We're searching for the biaxial strain in the (001) plane that gives Na2MgGeO4 (C2/m) a mean nearest-neighbour distance of 2.0373 Å, plus or minus 0.0010 Å, by running PET-OMAD-S in UPET at several settings. Runs exist for -3, -1.5, 0, +1.5 and +3 %. Those are the only settings we can pick from.

So first we try 0 %. That gives 2.0440 Å. The value so far is too high. We know that stretching a crystal usually moves its atoms apart, so the next setting should lie on the side that corrects this. That points to −3 %, which gives 2.0240 Å. A linear estimate from the last two points puts the target near −1.0 %. So we go to −1.5 %, the closest available setting, and get 2.0373 Å. At −1.5 %, with 2.0373 Å, we're within the tolerance, and we can stop after three runs.